Which share of Al replaced by Sc brings the volume per atom of Al3GaO6 (R3) to 11.5 Å³, within 0.1 Å³? Calculations with MACE-MPA-0, done in MACE 0.3.16, settle this. The choice of setting is limited to 0, 33.3, 66.7 and 100 %.

The first run, at 66.7 %, gives 10.5 Å³.

Below the target. One point gives no direction. Second run at 0 %: 9.0 Å³.

The step made things worse. At 100 %, on the other side, the run gives 11.5 Å³.

This lies within the tolerance. The search is complete after three runs.